Here we search for one setting. What thickness of a film with (110) faces brings the mean nearest-neighbour distance of InP (zinc blende) to 2.534 Å? We accept any result within 0.002 Å. The runs use UPET with PET-OMAD-S. Runs are possible at 4.2, 10.4, 16.6 and 22.9 Å, and at no other setting.

Run one, at 10.4 Å, gives 2.527 Å. We are too low, and one point says nothing about the slope. Next we run at 22.9 Å, and get 2.534 Å. That is within the tolerance, so the search ends.